**The share of Te replaced by S at which Mg3CdTe3Se (Pmm2) reaches a set lattice parameter a**

Runs with PBEsol in VASP are used to find the share of Te replaced by S at which Mg3CdTe3Se (Pmm2) reaches a lattice parameter a of 4.24 Å. A deviation of up to 0.02 Å is accepted. Calculations are available only at 0, 33.3, 66.7 and 100 %.

A first calculation at 33.3 % yields 4.36 Å.

The value so far is above the target. The direction of change is not yet known. A second run at 100 % gives 4.08 Å.

A straight line through the last two runs reaches the target at about 62 %. The nearest available setting is 66.7 %. It gives 4.23 Å.

The result matches the target of 4.24 Å within the tolerance. No further run is needed.